## Log: density of Pb2SeS (Pmm2) as a function of strain along [010] under uniaxial stress

I am searching for the strain along [010] under uniaxial stress that brings the density of Pb2SeS (Pmm2) to 7.95 g/cm³, within 0.02 g/cm³. Each run is a PBEsol calculation in GPAW. Runs are possible at -3, -1.5, 0, +1.5 and +3 % and at no other setting.

Starting at +3 %, I get 7.89 g/cm³.

So far the result is too low. I know that stretching a crystal usually lowers its density, so the next setting to try was +1.5 %. It gave 7.98 g/cm³.

End of search, no setting found. The results for the neighbouring settings +1.5 % and +3 % bracket 7.95 g/cm³, yet both miss the tolerance. Best is +1.5 %, giving 7.98 g/cm³. By linear interpolation the target would sit near +2.0 %.